The thickness of a film with (110) faces that gives BeSnAs2 (I-42d) a chosen surface energy

The question here is at which thickness of a film with (110) faces the surface energy of BeSnAs2 (I-42d) reaches 0.844 J/m², within 0.002 J/m². It is answered with r2SCAN calculations in VASP 6.6.1. For this question the available runs cover 4, 7.9, 11.9 and 15.8 Å only.

A first calculation at 4 Å returns 0.682 J/m². The opening run sat at the end of the available range and fell short of the target. Only one direction is left to try, so 7.9 Å follows, with a result of 0.833 J/m². That moved toward the target without reaching it. Going further, to 15.8 Å, gives 0.848 J/m². As the target sits between the results at 7.9 Å and 15.8 Å, the next calculation uses 11.9 Å from within that range, with the result 0.843 J/m². The result lies within the allowed deviation from the target, so the search ends after four runs.